At which share of Mg replaced by Cd does the mean nearest-neighbour distance of MgZnO2 (R-3m) come to 2.1369 Å, within 0.0050 Å? This was answered with SevenNet-l3i5 calculations in SevenNet 0.13.0. Runs were possible only at 0, 25, 50, 75 and 100 %.

At 100 %, the first run gave 2.2418 Å. Since the opening run sat at the edge of the available settings and came out too high, only one direction was left to search. 75 % followed and returned 2.2116 Å. Since the last step had not gone far enough, the search continued to 50 %, which gave 2.1809 Å. The last two results, joined by a straight line, pointed to about 14 %. The nearest setting was 25 %, which gave 2.1558 Å. A straight line through the last two runs reached the target at about 6 %. The nearest available setting, 0 %, gave 2.1372 Å. That met the target of 2.1369 Å within the tolerance, which closed the search.